We searched for the pressure at which Hf2Pb2N3F3 (Pmmm) had a change in volume per atom of -8.997 %, allowing a deviation of 0.300 %. All runs used r2SCAN+rVV10 in the unnamed code. We restricted ourselves to 4, 8, 12 and 16 GPa, because no calculations could be carried out at any other setting.

As a starting point we chose 8 GPa. The result was -5.006 %. We were above the target and did not yet know the direction, so we tested 4 GPa. The result was -2.660 %.

We drew a straight line through the last two results. It crossed the target at about 14.8 GPa, so we ran the nearest available setting, 16 GPa, and got -8.981 %. That met the target: at 16 GPa the value was -8.981 %. We needed three runs in total to reach -8.997 %.